To determine at which pressure the lattice parameter a of CdHgTeS (R3m) comes to 4.371 Å (within 0.002 Å), we performed a series of r2SCAN calculations with the unnamed code. Runs can be carried out only at 0, 0.5, 1 and 1.5 GPa, with no intermediate settings.

At 1 GPa, the initial run returns 4.386 Å. So far the value is too high. It is known that pressure usually shortens the lattice parameters, and the search therefore continues with 1.5 GPa, for which we obtain 4.371 Å. The result lies close enough to 4.371 Å to fall within the tolerance, and no further runs are needed.